Finding the strain along [100] under uniaxial stress that gives WMoSi4 (C2/m) a chosen transverse strain

This section asks what strain along [100] under uniaxial stress brings the transverse strain of WMoSi4 (C2/m) to -0.336 %. A tolerance of 0.030 % applies, and the calculations use PBEsol in GPAW. No settings other than -2, -1, +1 and +2 % can be run.

Starting at -2 %, the calculation returns 0.367 %. So far the value is too high. The relevant fact is that a crystal that is stretched in one direction usually shrinks across it. Accordingly, -1 % is tried next. Its result is 0.178 %. A linear estimate based on the two most recent runs gives about +1.7 %. The nearest setting available is +2 %, and the result there is -0.328 %. This meets the target of -0.336 % within the tolerance. Three runs were needed in total.